## Tuning the ionisation energy of Al2PN (P3m1) through the thickness of a film with (11-20) faces

The question was what thickness of a film with (11-20) faces brings the ionisation energy of Al2PN (P3m1) to 5.39 eV, give or take 0.02 eV. I searched for the answer with PBE in Quantum ESPRESSO. I can't choose the setting freely. The runs can be done at 3.5, 5.2, 7 and 8.7 Å and at no other values.

At 3.5 Å, the first result was 5.70 eV. The value from my first run was too high, and that run had used the last setting available in that direction. That left one side only, so I tried 5.2 Å and got 5.38 eV. This meets the target of 5.39 eV within the tolerance, and I ended the search after two runs.